Using SevenNet-l3i5 in SevenNet, we calculate the mean nearest-neighbour distance of 11 crystals of space group P4/mmm one at a time until one reaches 2.1922 Å, within 0.0200 Å. The known mean atomic mass of each candidate is shown below.

```json
[
  {"candidate": "Al5Pt", "mean atomic mass (u)": 55.00},
  {"candidate": "AlCu3", "mean atomic mass (u)": 54.41},
  {"candidate": "InAgSe", "mean atomic mass (u)": 100.55},
  {"candidate": "Na2ZnPt", "mean atomic mass (u)": 76.61},
  {"candidate": "NiPd", "mean atomic mass (u)": 82.56},
  {"candidate": "AlNi5As", "mean atomic mass (u)": 56.48},
  {"candidate": "NiAuSn4", "mean atomic mass (u)": 121.75},
  {"candidate": "CuW", "mean atomic mass (u)": 123.69},
  {"candidate": "MnCrTe2", "mean atomic mass (u)": 90.53},
  {"candidate": "Sr3HfSn2O9", "mean atomic mass (u)": 54.85},
  {"candidate": "CaRuSO2", "mean atomic mass (u)": 41.04}
]
```

Earlier results give a useful pointer here: among crystals of space group P4/mmm, those with a higher mean atomic mass tend, in most cases, to have a larger mean nearest-neighbour distance as well.

The search starts with Al5Pt, whose mean nearest-neighbour distance is found to be 2.7522 Å. This is too high, so a crystal with a lower mean atomic mass is chosen next: CaRuSO2, with a mean atomic mass of 41.04 u. It gives 2.2053 Å. This crystal is therefore the one being looked for, and the search stops.